Biaxial strain in the (10-10) plane and the mean nearest-neighbour distance of CdTe (wurtzite)

Calculations with PBEsol in GPAW 26.7.0 are used to find the biaxial strain in the (10-10) plane at which CdTe (wurtzite) attains a mean nearest-neighbour distance of 2.8066 Å, to within 0.0010 Å. Calculations are available only at the settings -1.6, -0.8, 0, +0.8 and +1.6 %.

The first run, at 0 %, gives 2.8009 Å. The value obtained so far is too low. Since stretching a crystal usually moves its atoms apart, the next run uses +0.8 %, which gives 2.8039 Å.

A linear estimate from the last two results places the target near +1.52 %. The closest setting available, +1.6 %, yields 2.8069 Å. This is within the tolerance, and the search ends after three runs.